Calculations with PBEsol, performed in VASP 6.6.1, are used to determine the biaxial strain in the (001) plane at which the volume per atom of Zr2SiGeO8 (I-4) equals 9.89 Å³ to within 0.02 Å³. Within this study, a crystal can be evaluated at -3, -2, -1 and 0 % only.

The initial setting is 0 %. This gives 10.10 Å³. The result up to this point is too high. Given that stretching a crystal usually gives it more volume, the setting -2 % is examined next. It gives 9.88 Å³. The target of 9.89 Å³ is thereby met within the tolerance, and the search stops here. Interpolated between the runs, the setting that gives exactly 9.89 Å³ lies near -1.91 %.